# Selection of a crystal from films with (010) faces for a set electron affinity

The aim was to find which of 12 films with (010) faces had an electron affinity of 3.133 eV, within 0.070 eV. The electron affinity was calculated with PBE0@PBE in GPAW for one candidate at a time. These calculations were performed on structures relaxed in advance with PBE.

Earlier calculations had already provided the band gap for each candidate, as shown below.

| candidate | crystal structure | film | band gap (eV) |
|---|---|---|---|
| Ge5Te3SeS(010) | Cm | 6.2 Å | 1.7 |
| ZrHfO4(010) | Pc | 15.9 Å | 6.4 |
| Ga5AsP4(010) | Cm | 7.9 Å | 2.6 |
| SiCO4(010) | Cc | 7.8 Å | 8.5 |
| Zn2SeS(010) | Pmc2_1 | 13.7 Å | 3.4 |
| Ta2O5(010) | Cmmm | 13.1 Å | 3.5 |
| MgZnCd2Te4(010) | Cm | 6.9 Å | 3.1 |
| Al2GaInN4(010) | Cm | 6.5 Å | 3.4 |
| InAlN2(010) | Pmc2_1 | 11.6 Å | 2.7 |
| SnSiO4(010) | Cmmm | 9.8 Å | 3.6 |
| Si2P2O(010) | Cmc2_1 | 9.5 Å | 2.5 |
| Mg2ZnO3(010) | Immm | 8.5 Å | 4.8 |

The choice of candidates was guided by earlier results for films with (010) faces, in which the electron affinity was mostly smaller where the band gap was larger.

The first calculation, for Mg2ZnO3(010), yielded 2.028 eV.

The value lay below the target, so the search moved to a smaller band gap. For Si2P2O(010), with 2.5 eV, the calculation gave 3.505 eV.

A linear estimate based on the last two results gave a band gap of about 3.1 eV. The candidate MgZnCd2Te4(010), with 3.1 eV, was closest and resulted in 3.142 eV.

This crystal matched the target of 3.133 eV, and the search ended after three runs.